Using VASP and mBJ, the effective hole mass of 8 crystals of four elements is calculated candidate by candidate until one reaches 4.1 mₑ within 0.1 mₑ. All geometries come from an earlier relaxation with PBE. Before starting, we collect the minimum direct gap of each candidate from earlier calculations in a table.

| candidate | structure | minimum direct gap (eV) |
|---|---|---|
| SiGeSn2O8 | C2/m | 2.7 |
| AlGa2SbP2 | P3m1 | 0.5 |
| ZnIn6SiN8 | P3m1 | 0.7 |
| TaInSn2O6 | P4/mmm | 2.6 |
| SrTiAl2O6 | I-42m | 2.3 |
| Li2WSnO6 | R3 | 3.9 |
| TaNbAg2O6 | P4/m | 1.5 |
| ZrTiSn2O6 | Pmm2 | 2.6 |

To guide the choice, we use a trend from earlier results for crystals of four elements: those with a larger minimum direct gap mostly have a larger effective hole mass. Starting with SiGeSn2O8, the calculation gives an effective hole mass of 1.8 mₑ. As the value falls short of the target, the next candidate should have a larger minimum direct gap. This is Li2WSnO6, at 3.9 eV, which gives 4.1 mₑ. Since this crystal meets the target, the search is complete after two runs.